I looked for the strain along [100] under uniaxial stress at which the band gap of Ta2O5 (Cmmm) hits 1.913 eV (tolerance 0.009 eV), using PBEsol in CP2K. Runs are only available at 0, +1.5, +3 and +4.5 %.

A first run at +3 % gives 1.966 eV. Too high, but one run can't show which way to move. A second run at +4.5 %: 1.914 eV. Close enough to 1.913 eV, so that ends the search after two runs.